Calculations with PBE in VASP 6.6.1 determine the strain along [010] under uniaxial stress at which the volume per atom of Cu2BiSbS4 (P2_1/m) comes to 21.87 Å³, within 0.02 Å³. The available settings are limited to -2.4, -1.2, 0, +1.2 and +2.4 %.

The first run, at -1.2 %, gives 21.80 Å³. It is known that stretching a crystal usually gives it more volume. The value so far being too low, 0 % was chosen next and gave 21.91 Å³. The search ends without a match. The target of 21.87 Å³ lies between the results for -1.2 % and 0 %, which are adjacent settings. Neither is within the tolerance. The nearer one is 0 %, with 21.91 Å³, and linear interpolation puts the target at about -0.4 %.